**Setting the minimum direct gap of AlAs (zinc blende) by shear strain between [001] and [110]**

Target: a minimum direct gap of 1.751 eV ± 0.010 eV for AlAs (zinc blende). Setting varied: shear strain between [001] and [110]. Method: PBEsol in the unnamed code. Runs are available only at 0, +1.5, +3 and +4.5 %.

At 0 %, the starting point, the result is 1.905 eV.

A run at one limit of the range gave a value that is too high. The search can only move inward from there. Next comes +3 %, with a result of 1.752 eV. The value falls inside the tolerance, and the search ends here.